The aim is to find, among 8 crystals of space group R-3m, a crystal whose maximum zone-centre phonon frequency without LO shift is 529.7 cm⁻¹ to within 10.0 cm⁻¹. Candidates are calculated one after another using MACE-MPA-0 in MACE 0.3.16. The candidates and their mean atomic mass, which is already known, are given below.

| candidate | mean atomic mass (u) |
|---|---|
| Hf4NbN5 | 88 |
| Hf3Nb2C5 | 78 |
| AuPO2 | 65 |
| NaPt2S3 | 85 |
| CsBiO2 | 93 |
| Mg6SnO7 | 27 |
| VPbO2 | 73 |
| Si5CN8 | 19 |

Previous calculations on crystals of space group R-3m show that a lower maximum zone-centre phonon frequency without LO shift is mostly found together with a higher mean atomic mass. The next candidate is chosen with this in mind.

The first candidate is NaPt2S3, with a maximum zone-centre phonon frequency without LO shift of 323.3 cm⁻¹. Being too low, the last result points to a lower mean atomic mass. AuPO2, with 65 u, is calculated next and gives 526.1 cm⁻¹. Since the value is sufficiently close to the target of 529.7 cm⁻¹, this is the crystal that was being looked for. The search required two runs.